Finding the biaxial strain in the (001) plane at which Ga3InO6 (Cm) attains a chosen density

The aim here is to find at which biaxial strain in the (001) plane the density of Ga3InO6 (Cm) comes to 5.75 g/cm³, within 0.01 g/cm³. I answer this with GFN1-xTB calculations in tblite 0.8.0. Calculations can be carried out only at the following settings: 0, +0.5, +1 and +1.5 %.

I began at 0 % and obtained 5.88 g/cm³.

It is known that stretching a crystal usually lowers its density. As my value so far was too high, I moved to +0.5 %, where the calculation gave 5.84 g/cm³.

From a linear estimate through the last two points, the target should lie at roughly +1.62 %. I chose +1.5 % as the nearest available setting, which gave 5.76 g/cm³.

This lies within the tolerance around the target of 5.75 g/cm³, so I ended the search after three runs.

The runs discussed so far are summarised below, in the order in which I made them.

| strain (%) | density (g/cm³) |
|---|---|
| 0 | 5.88 |
| 0.5 | 5.84 |
| 1.5 | 5.76 |